An effective electron mass of 0.7 mₑ, to within 0.1 mₑ, is the aim of a search among 10 crystals that contain silicon. Candidates are calculated one at a time with rVV10 in the unnamed code.

The table below lists the minimum direct gap of the candidates as known from earlier calculations.

```
candidate,minimum direct gap (eV)
ScSiTe3 (P-31m),0.9
In2SiS3 (P-1),1.7
Si4Sn4Te9S3 (P1),1.0
SiH9C3Cl (P2_1/m),5.6
SiF4 (C2/c),7.5
HfSi2GeO8 (Pmm2),2.6
SiBiTe3 (R-3),0.4
SiH22C16Br6N2F2 (P-1),2.1
SiPS3 (Pc),1.7
SiGeS4 (I4_1/a),1.1
```

Among crystals that contain silicon, a larger effective electron mass is mostly seen where the minimum direct gap is larger, according to earlier results. This guides the selection.

An effective electron mass of 0.5 mₑ is obtained for the first candidate, ScSiTe3. The value lies below the target. The next candidate, In2SiS3, has a larger minimum direct gap (1.7 eV) and yields 0.4 mₑ. The value obtained for In2SiS3 does not follow the expected tendency and moves away from the target. The minimum direct gap alone is thus not decisive, and the search proceeds. As the value is too low, HfSi2GeO8 is calculated next, its minimum direct gap being larger at 2.6 eV. The result is 0.4 mₑ. The result falls short of the target, and a candidate with a larger minimum direct gap is therefore chosen, namely SiH9C3Cl (5.6 eV). It yields 0.5 mₑ. This is too low, so a crystal with a larger minimum direct gap is taken next: SiF4, with 7.5 eV. It gives 0.6 mₑ. The target is met by this crystal, so no further candidates are examined.